# A target transverse speed of sound among elemental crystals

The task: find one of 11 elemental crystals whose transverse speed of sound is 0.728 km/s, within 0.100 km/s. We calculate candidates one by one with PBE in VASP. Earlier work gives us the mean nearest-neighbour distance for all candidates. The table collects them.

| candidate | structure | mean nearest-neighbour distance (Å) |
|---|---|---|
| Co | fcc | 2.488 |
| Mn | I4/mmm | 2.511 |
| Si | I4_1/amd | 2.503 |
| Tl | bcc | 3.442 |
| V | bcc | 2.597 |
| Si | Cmcm | 2.353 |
| In | fcc | 3.387 |
| Os | hcp | 2.693 |
| Li | hcp | 3.052 |
| Ir | fcc | 2.738 |
| Mg | fcc | 3.193 |

We draw on earlier results for elemental crystals. In these, a larger mean nearest-neighbour distance mostly means a lower transverse speed of sound. That steers the choice. Candidate one is Si (I4_1/amd). The calculation gives 4.214 km/s. Above the target. Next comes In, with a larger mean nearest-neighbour distance of 3.387 Å. It gives 0.897 km/s. A straight line through the last two results puts the target at a mean nearest-neighbour distance of about 3.432 Å. Tl comes nearest among those left, with 3.442 Å. It gives 0.718 km/s. This is within the tolerance of the target, and the search stops after three runs.